# A target maximum zone-centre phonon frequency without LO shift among crystals that contain antimony

Here are 11 crystals that contain antimony. We want one whose maximum zone-centre phonon frequency without LO shift comes to 322.56 cm⁻¹, within 9.00 cm⁻¹. Candidates are calculated one after another with PET-OMat-S+D3(BJ) in UPET 0.3.1.

The mean nearest-neighbour distance of every candidate is known from previous calculations. Here they are.

| candidate | mean nearest-neighbour distance (Å) |
|---|---|
| SbBrO (Pnma) | 2.33 |
| TaSbCl8 (P2) | 2.37 |
| AlGa2In3Sb6 (P3m1) | 2.72 |
| AlGa2SbAs2 (P3m1) | 2.49 |
| BiSbTe2Se (R3m) | 3.02 |
| Sb4Te3Se3 (P2/m) | 2.89 |
| Sb2S3 (Pnma) | 2.55 |
| Al4GaSb4As (Cm) | 2.58 |
| In3Sb3Te8Se (Cm) | 2.93 |
| GaIn2Sb2As (P3m1) | 2.66 |
| TaNbSb2 (C2) | 2.77 |

Among crystals that contain antimony, a larger mean nearest-neighbour distance usually goes with a lower maximum zone-centre phonon frequency without LO shift. The search uses this as a guide.

Starting with GaIn2Sb2As, we get 209.22 cm⁻¹. The result falls short. We turn to a crystal with a smaller mean nearest-neighbour distance: AlGa2SbAs2, at 2.49 Å. Its result is 365.66 cm⁻¹. Following a straight line through the last two points leads to a mean nearest-neighbour distance of about 2.54 Å. Among the remaining crystals, Sb2S3 is closest, at 2.55 Å. It yields 324.20 cm⁻¹. The result falls within the tolerance. This is the crystal the search set out to find.